**Searching crystals of four elements for a chosen elastic constant C11**

Our task is to find a crystal. It should have an elastic constant C11 of 387.43 GPa, within 10.00 GPa. The candidates are 12 crystals of four elements, and we calculate them one by one with PBE in the unnamed plane-wave code. Earlier calculations give the formation energy of each candidate. The table below lists these values.

```
candidate           formation energy (eV/atom)
Ga2InCuO4 (P-6m2)                        -1.35
Al3GaIn2As6 (P3m1)                       -0.35
HfTiPb2O6 (P4mm)                         -2.40
ZnCdGe2O6 (R3)                           -1.46
GaInCu2O4 (P-3m1)                        -1.16
RbMg2AsSe (I-4m2)                        -0.74
Na2TiMoO6 (P4/mmm)                       -2.25
Al4SbAs2P (P-42m)                        -0.41
KHf2AlO6 (Fm-3m)                         -2.27
Li3AgBrCl3 (I4mm)                        -1.43
LiInAg6O4 (R-3m)                         -0.34
LaLuRh6B4 (P6/mmm)                       -0.68
```

Here is a useful pattern from earlier results. Among crystals of four elements, the elastic constant C11 is mostly lower when the formation energy is higher. This guides the search.

The search starts at Al4SbAs2P. There the elastic constant C11 is 99.89 GPa. The result is below what we want. We turn to Na2TiMoO6, which has a lower formation energy of -2.25 eV/atom. Its calculation gives 387.57 GPa. This is the crystal we were looking for. The search stops here.